Among 12 crystals of three elements, we looked for a formation energy of -2.18 eV/atom, within 0.09 eV/atom. The formation energy was computed with r2SCAN in VASP for one candidate at a time.

The table gives the mean atomic mass, known beforehand for all candidates.

| candidate | mean atomic mass (u) |
|---|---|
| CaSb2O6 (P-31m) | 42.2 |
| AlIn2Sb3 (P3m1) | 103.7 |
| Ga3InSb4 (P-43m) | 101.4 |
| CsLi2Cl3 (Cmcm) | 42.2 |
| Ni7Si2Ge2 (P3m1) | 55.7 |
| CaMoO4 (I4_1/amd) | 33.3 |
| Cd2SnS3 (P2_1/m) | 73.3 |
| Ga7As5P2 (R3m) | 66.0 |
| ZrHfN2 (Pmmn) | 74.4 |
| CuRuMo2 (P4mm) | 89.1 |
| TlAuSe2 (I-4m2) | 139.8 |
| InPO4 (Pnma) | 35.0 |

We guided the choice by a trend seen in earlier results for crystals of three elements. Those with a higher mean atomic mass mostly show a higher formation energy.

Ni7Si2Ge2 was calculated first. It gives -0.32 eV/atom. The value is too high. The next candidate, CaMoO4, has a lower mean atomic mass of 33.3 u and gives -2.75 eV/atom. The result falls short of the target. CsLi2Cl3, with its higher mean atomic mass of 42.2 u, gives -2.14 eV/atom. The result is within the tolerance, so the search ends with this crystal after three runs.